CrCoBr4 (Cmmm): adjusting the pressure to reach a set mean nearest-neighbour distance

Suppose we need CrCoBr4 (Cmmm) with a mean nearest-neighbour distance of 2.52 Å, within 0.01 Å. Which pressure achieves this? Calculations with PBEsol in Quantum ESPRESSO 7.5 will tell. Calculations are available only at the following settings: 0, 2, 4 and 6 GPa.

We begin at 2 GPa and obtain 2.50 Å.
The value so far is too low. Because pressure usually brings the atoms closer together, the next setting should lie on the side this indicates, so we try 0 GPa. It gives 2.52 Å.
Since this result is within the tolerance of the target, no further run is needed.